Screening of films with (110) faces that contain oxygen for a target minimum direct gap

The task is to find which of 11 films with (110) faces that contain oxygen has a minimum direct gap of 1.445 eV, within 0.080 eV. The minimum direct gap is calculated for one candidate at a time with PBEsol in the unnamed code. Values of mean nearest-neighbour distance for each candidate, from earlier calculations, are listed below.

| candidate | crystal structure | film | mean nearest-neighbour distance (Å) |
|---|---|---|---|
| Ba4P2O(110) | Cmce | 13.0 Å | 2.77 |
| Hf2SO3(110) | – | 11 Å, S at the surface | 2.12 |
| GeO2(110) | rutile | 12.5 Å | 1.85 |
| ThGeO4(110) | I4_1/amd | 12.8 Å | 1.86 |
| Mg5Zn2O7(110) | – | 10 Å, Zn at the surface | 2.06 |
| ZnO(110) | P4_2/mnm | 13.7 Å | 1.91 |
| Sr2HfSiO6(110) | Fm-3m | 10.9 Å | 1.96 |
| Ba3ZnN2O(110) | P4/mmm | 11.5 Å | 2.24 |
| SnO2(110) | Pbcn | 11.0 Å | 2.02 |
| LaBiTe2O(110) | P4/nmm | 8.5 Å | 2.63 |
| Ba2YNbO6(110) | Fm-3m | 8.9 Å | 2.14 |

Earlier results show that minimum direct gaps of films with (110) faces that contain oxygen mostly fall as their mean nearest-neighbour distances rise. The choice of candidates follows this. Starting with Ba4P2O(110), the result is 1.015 eV. The result falls short of the target. The next candidate has a smaller mean nearest-neighbour distance: LaBiTe2O(110) (2.63 Å), which gives 0.379 eV. With LaBiTe2O(110) the deviation increased, against the expected trend. The mean nearest-neighbour distance alone does not account for the result, so further runs follow. Since the value is below the target, Ba3ZnN2O(110) is chosen next for its smaller mean nearest-neighbour distance of 2.24 Å. It yields 0.357 eV. For Ba3ZnN2O(110), the value shifted in the wrong direction. The mean nearest-neighbour distance therefore does not determine the result alone, and further candidates are needed. Since the value is below the target, ZnO(110) is chosen next for its smaller mean nearest-neighbour distance of 1.91 Å. It yields 0.989 eV. Since the value is below the target, GeO2(110) is chosen next for its smaller mean nearest-neighbour distance of 1.85 Å. It yields 1.524 eV. This meets the target of 1.445 eV, so the search ends with this crystal after five runs.